Finding a crystal with the required maximum zone-centre phonon frequency without LO shift among crystals of two elements

Task: among 14 crystals of two elements, identify one whose maximum zone-centre phonon frequency without LO shift is 520.0 cm⁻¹ to within 20.0 cm⁻¹. The maximum zone-centre phonon frequency without LO shift is obtained with CHGNet 0.3.0 calculations in the chgnet package, one crystal at a time.

For reference, earlier calculations provide the bulk modulus of every candidate:

```
candidate             bulk modulus (GPa)
Gd2O3 (P-3m1)                     149.73
NbAs (I4_1md)                     161.26
VN (rock salt)                    219.77
NbN (WC type)                     347.23
GeO2 (P4_2/mnm)                   184.45
Ga2Au (antifluorite)               70.70
LuIn3 (Cu3Au type)                 57.64
Ag3Au (Cu3Au type)                 84.62
FeSi (P2_13)                       98.08
AlAs (zinc blende)                 56.68
TiN (rock salt)                   251.86
MgSc (CsCl type)                   31.88
MnNi (CsCl type)                  143.42
ZnAg3 (Cu3Au type)                 89.83
```

We are guided by earlier results for crystals of two elements: where the bulk modulus is higher, the maximum zone-centre phonon frequency without LO shift is mostly higher as well.

Candidate 1 is VN, with a maximum zone-centre phonon frequency without LO shift of 213.2 cm⁻¹. Too low. We therefore take NbN, whose bulk modulus is higher (347.23 GPa), and obtain 514.0 cm⁻¹. We have found the crystal matching 520.0 cm⁻¹, after two runs.